Which of these 9 crystals of space group R3c has an elastic constant C13 of 68.6 GPa, to within 3.0 GPa? We find out by calculating candidates one after another with SevenNet-l3i5+D3(BJ) in SevenNet 0.13.0. We already have the formation energy of every candidate from earlier calculations. The table sums it up.

```
candidate  formation energy (eV/atom)
ZrZnO3                         -2.538
LiTaO3                         -2.756
Na3AsSe3                       -0.832
MgSiO3                         -2.715
GaInS3                         -0.632
NaNbO3                         -2.457
AlInO3                         -2.327
ScInO3                         -2.608
ScAlO3                         -3.327
```

Earlier work on crystals of space group R3c gives a useful rule of thumb: higher formation energy, mostly lower elastic constant C13. That is what steers the next pick. Starting with ScInO3, we get an elastic constant C13 of 116.8 GPa. That is too high, so we move to a crystal with a higher formation energy: Na3AsSe3, at -0.832 eV/atom. It gives 18.9 GPa. We fell short, so the next pick has a lower formation energy. That is NaNbO3, with -2.457 eV/atom, giving 68.0 GPa. Done. NaNbO3 gives 68.0 GPa, close enough to 68.6 GPa, and it took three runs.